The task is to find, among 9 crystals of space group P4/mmm, one whose Debye temperature is 342 K, within 20 K. Candidates are calculated one after another with MACE-MPA-0 in MACE.

We start from the mean nearest-neighbour distance of each candidate, known from earlier calculations:

| candidate | mean nearest-neighbour distance (Å) |
|---|---|
| CsSnI2Br | 3.2956 |
| BaSnTeO2 | 2.5789 |
| Ba2HfRuO6 | 2.2197 |
| ZrTaC2 | 2.2896 |
| TiCo2Ni | 2.5416 |
| Ba2ZrRuO6 | 2.2231 |
| Rb2TaNbO6 | 2.2091 |
| WMoO6 | 1.9267 |
| Ba2TiRuO6 | 2.1820 |

For crystals of space group P4/mmm, earlier results show that the Debye temperature is mostly lower where the mean nearest-neighbour distance is larger. We let this guide the search.

The first candidate is ZrTaC2, with a Debye temperature of 666 K.

That result is too high, so a crystal with a larger mean nearest-neighbour distance comes next: CsSnI2Br, whose mean nearest-neighbour distance is 3.2956 Å. It gives 130 K.

The result is below the target, which points to a crystal with a smaller mean nearest-neighbour distance. For BaSnTeO2, with a mean nearest-neighbour distance of 2.5789 Å, the value obtained is 230 K.

That's too low, so next is a crystal with a smaller mean nearest-neighbour distance: TiCo2Ni, at 2.5416 Å. It gives 555 K.

The search ends here without a match. Going by the results so far and the rule that guided the search, the crystal we want should have a mean nearest-neighbour distance between 2.5416 Å and 2.5789 Å, but none of the untried candidates falls in that range. The closest result came from BaSnTeO2, at 230 K.